The target is an ionisation energy of 5.56 eV with a tolerance of 0.03 eV, among 10 films that contain phosphorus. Calculations use LDA in the unnamed code, one candidate at a time. From earlier calculations, the candidates have the following mean nearest-neighbour distances:

| candidate | crystal structure | film | mean nearest-neighbour distance (Å) |
|---|---|---|---|
| Ga2AsP(11-20) | R3m | 3.9 Å | 2.2997 |
| Ga3AsP2(11-20) | P3m1 | 3.9 Å | 2.2872 |
| InP(10-10) | wurtzite | 14.2 Å | 2.4930 |
| BP(11-20) | wurtzite | 7.9 Å | 1.8893 |
| In3AsP2(11-20) | P3m1 | 4.2 Å | 2.4836 |
| GaAlP2(11-20) | P3m1 | 5.7 Å | 2.3103 |
| InCuPI(11-20) | R3m | 14.5 Å | 2.3517 |
| Ga2In3As2P3(010) | Imm2 | 6.1 Å | 2.4489 |
| Ga5AsP2N2(11-20) | R3m | 7.2 Å | 2.0668 |
| In3Sb2P(110) | – | 14 Å, P at the surface | 2.6695 |

Among films that contain phosphorus, a larger mean nearest-neighbour distance has mostly gone with a lower ionisation energy in earlier results, and the search uses this.

1. The first candidate is BP(11-20), with an ionisation energy of 5.81 eV.
2. The last result is above the target, so Ga3AsP2(11-20) follows, whose mean nearest-neighbour distance of 2.2872 Å is larger. It yields 5.60 eV.
3. A straight line through the last two results puts the target at a mean nearest-neighbour distance of about 2.3630 Å. Of the remaining candidates, InCuPI(11-20) comes nearest (2.3517 Å) and gives 5.09 eV.
4. The last two results, joined by a straight line, point to a mean nearest-neighbour distance of roughly 2.2923 Å. Among those left, Ga2AsP(11-20) is closest at 2.2997 Å, and its result is 5.55 eV.

With this result, the crystal fits the target of 5.56 eV, and no further candidates are needed. The search took four runs.